### Strain along [001] under uniaxial stress needed for a given maximum zone-centre phonon frequency without LO shift in Si2C3 (I-4m2)

At what strain along [001] under uniaxial stress does the maximum zone-centre phonon frequency without LO shift of Si2C3 (I-4m2) come to 997.3 cm⁻¹, within a tolerance of 1.0 cm⁻¹? Calculations with PBEsol in Quantum ESPRESSO 7.5 are used to find out. For this question the available runs cover -2.4, -1.2, 0, +1.2 and +2.4 % only.

A first calculation at 0 % returns 1011.0 cm⁻¹. Since the result is too high and one run cannot indicate the direction, +1.2 % is tried next, with the result 1004.5 cm⁻¹. A linear estimate from the last two results puts the target near +2.5 %, so the next run is at +2.4 %, the closest setting available, and gives 997.6 cm⁻¹. The result lies within the allowed deviation from the target, so the search ends after three runs.